### Locating the biaxial strain in the (11-20) plane at which SiC (P3m1) attains a given density

At which biaxial strain in the (11-20) plane does the density of SiC (P3m1) come to 3.25 g/cm³, within 0.01 g/cm³? This was determined from Tersoff calculations performed in LAMMPS. Runs are available at -2, -1, 0, +1 and +2 % and at no other settings.

We began at -2 %, which yielded 3.42 g/cm³. The current result was too high, and given that stretching a crystal usually lowers its density, the appropriate next setting was 0 %. This run returned 3.30 g/cm³. A linear estimate based on the last two runs places the target near +0.8 %. We therefore calculated at +1 %, the closest available setting, and obtained 3.25 g/cm³. With this value inside the tolerance, the search was concluded.